# Tuning the density of SiGe (wurtzite) by share of Si replaced by Sn

We searched for the share of Si replaced by Sn that brought the density of SiGe (wurtzite) to 5.34 g/cm³, to within 0.06 g/cm³, using r2SCAN calculations in the unnamed code. Only a fixed set of settings was available for the simulations: 0, 33.3, 66.7, 83.3 and 100 %.

The first run, at 33.3 %, gave 4.64 g/cm³. That was too low, and a single run could not show which way to go, so a second run followed at 0 %. It gave 3.93 g/cm³. A straight line through the last two runs reached the target at about 66 %. The nearest available setting was 66.7 %, which gave 5.16 g/cm³. Fitting a straight line to the last two runs gave an estimate of about 76 %. The closest available setting was 83.3 %, and it yielded 5.36 g/cm³. That was close enough to 5.34 g/cm³, and the search ended after four runs.

Each run mentioned above is listed here in the order in which it was done.

```
share replaced (%)  density (g/cm³)
33.3                           4.64
0                              3.93
66.7                           5.16
83.3                           5.36
```